The search concerns 10 crystals of space group P4_2/mcm, of which one with a band gap of 1.5 eV (within 0.2 eV) is wanted. Each band gap is calculated separately with PBEsol in Quantum ESPRESSO 7.5. The table below gives the mean atomic mass, which is known beforehand for each candidate.

| candidate | mean atomic mass (u) |
|---|---|
| KTaF6 | 41.8 |
| KBiF6 | 45.3 |
| Y2O3 | 45.2 |
| ZrWC | 95.7 |
| LaAl2BiO6 | 49.8 |
| Cs2TiAg2Te4 | 115.5 |
| KNbF6 | 30.7 |
| K2TiAg2Te4 | 94.7 |
| KSbF6 | 34.4 |
| Cs2TiAg2S4 | 73.1 |

Among crystals of space group P4_2/mcm, a smaller band gap is mostly seen where the mean atomic mass is higher, according to earlier results. This guides the selection.

K2TiAg2Te4 is calculated first and yields 0.8 eV. The value lies below the target. The next candidate, LaAl2BiO6, has a lower mean atomic mass (49.8 u) and yields 2.9 eV. A mean atomic mass of about 79.7 u is estimated for the target by a straight line through the last two points. Cs2TiAg2S4, with 73.1 u, comes nearest and yields 1.4 eV. The target value of 1.5 eV is reached with this crystal, after three runs in total.